### Adjustment of biaxial strain in the (100) plane to obtain a prescribed volume per atom for Sr3Ni2O5 (Immm)

It is to be determined at which biaxial strain in the (100) plane the volume per atom of Sr3Ni2O5 (Immm) reaches 14.238 Å³, within 0.040 Å³. This is answered by calculations with PBE in VASP 6.6.1. No setting other than -2.4, -1.2, 0, +1.2 and +2.4 % can be used in a run.

The first run is made at 0 % and gives 14.019 Å³. The value obtained so far is too low. Since stretching a crystal usually gives it more volume, the next run is made with +2.4 %, which gives 14.479 Å³. A linear estimate places the target at about +1.1 %. Since +1.2 % is the nearest setting available, the next run is made there, with a result of 14.244 Å³. This result is accepted as within the tolerance, and the search is concluded.

The runs described in this section are collected below in the sequence in which they were made.

```
strain (%)  volume per atom (Å³)
0                         14.019
2.4                       14.479
1.2                       14.244
```